Runs in VASP 6.6.1 with PBEsol are used to find the biaxial strain in the (100) plane at which the volume per atom of EuZnSi (Immm) comes to 20.53 Å³, to within 0.05 Å³. No setting other than -1.6, -0.8, 0, +0.8 and +1.6 % can be run.

The search begins at +1.6 %, which gives 21.06 Å³. 0 % is tried next because the value so far is too high and stretching a crystal usually gives it more volume. The result is 20.55 Å³. This lies close enough to the target of 20.53 Å³, and the search stops after two runs.